Exercise: find the strain along [1-100] under uniaxial stress for which the volume per atom of Sr5Bi3 (P6_3/mcm) equals 37.73 Å³ to within 0.02 Å³. We use PBEsol, as implemented in VASP. Only the settings 0, +0.75, +1.5 and +2.25 % are available for the calculations.

A first calculation at +1.5 % yields 37.57 Å³.

We have a value that is too low. It is known that stretching a crystal usually gives it more volume. That points the search toward +2.25 %. With +2.25 % we obtain 37.72 Å³.

This lies within the tolerance, so we are done.